Locating a target lattice parameter c among crystals of space group Cc that contain sulfur

A lattice parameter c of 7.43 Å, to within 0.05 Å, is the aim of a search among 8 crystals of space group Cc that contain sulfur. Candidates are calculated one at a time with r2SCAN in the unnamed plane-wave code.

The table below gives the mean atomic mass, which is known beforehand for each candidate.

```
candidate    mean atomic mass (u)
MgZnSeS                      50.2
ScBS2O                       27.2
Sb2TeSeS                     96.4
CdAg2SnTe3S                 107.7
Cd3Se2S                      87.9
Al2TeSeS                     58.5
ScBSO2                       24.0
GaCdCuS3                     57.0
```

It is known from earlier results for crystals of space group Cc that contain sulfur that the lattice parameter c is mostly larger when the mean atomic mass is higher. The search is directed accordingly.

1. For CdAg2SnTe3S, taken first, the lattice parameter c is found to be 8.93 Å.
2. Too high a value is obtained, so the search moves to a lower mean atomic mass. For MgZnSeS, with 50.2 u, the result is 6.89 Å.
3. A straight line through the last two results places the target at a mean atomic mass of about 65.4 u. Of the remaining candidates, Al2TeSeS comes nearest (58.5 u) and gives 7.20 Å.
4. As the value is too low, Cd3Se2S is calculated next, its mean atomic mass being higher at 87.9 u. The result is 7.40 Å.

This crystal is therefore the one sought, and the search is ended.